For ZrC (rock salt), we look for the share of C replaced by N that gives a Grüneisen parameter of 1.682 (within 0.010). Calculations with PBEsol in VASP 6.6.1 will tell us. We can only run the calculation at a fixed set of settings. These are 0, 25, 50, 75 and 100 %.

The first run is at 0 %. It gives 1.585.

The first run sat at the edge of the available settings. Its result was too low, so every remaining candidate lies on one side. We try 25 % and get 1.678.

That meets the tolerance. No further runs are needed.